Progress report: share of S replaced by Te and the formation energy of Cd3SeS2 (Cm)

This part concerns Cd3SeS2 (Cm). Using PBE+D3(BJ) calculations in CP2K, I search for the share of S replaced by Te at which its formation energy is -0.51 eV/atom, give or take 0.01 eV/atom. My runs are restricted to 0, 25, 50, 75 and 100 %.

My first calculation was at 25 %. The result is -0.57 eV/atom. The result lies below the target. To find out which way to go, I added a run at 50 %, with a result of -0.51 eV/atom. That is close enough to the target of -0.51 eV/atom, and the search ends here.